For SiC (P6_3mc), we look for the biaxial strain in the (0001) plane giving a volume per atom of 10.707 Å³, accepting results within 0.030 Å³. The calculations use PBEsol in Quantum ESPRESSO 7.5. Only the settings 0, +0.8, +1.6 and +2.4 % are available for runs in this workflow.

We start at +0.8 %, which gives 10.478 Å³.

Because stretching a crystal usually gives it more volume and the current value is too low, the workflow selects +2.4 % as the next setting. It returns 10.778 Å³.

With the target bracketed by +0.8 % and +2.4 %, the search continues at +1.6 %. The result is 10.627 Å³.

Neither +1.6 % nor +2.4 % gives a result within the tolerance, although the target of 10.707 Å³ lies between their values and no setting exists between them. The best available is +2.4 % with 10.778 Å³. By straight-line interpolation, the target would be reached at about +2.02 %.